The aim is to determine the biaxial strain in the (001) plane for which Ti2NbVSi4 (Pmmm) attains a density of 5.124 g/cm³, within a tolerance of 0.010 g/cm³. The calculations are carried out in VASP 6.6.1 with PBE. Calculations are available only at the following settings: -3, -1.5, 0, +1.5 and +3 %.

The initial setting is 0 %, and the corresponding result is 5.021 g/cm³. So far the result is too low. It is known that stretching a crystal usually lowers its density. The search therefore moves to -3 %, which yields 5.160 g/cm³. With the target enclosed by the runs at -3 % and 0 %, the following calculation is made at the intermediate setting -1.5 %, giving 5.089 g/cm³. Between the neighbouring settings -3 % and -1.5 % the result passes the target of 5.124 g/cm³, but neither setting comes within the tolerance. The setting -1.5 % gives the closest value, 5.089 g/cm³. Interpolating linearly, the target would be reached at roughly -2.2 %.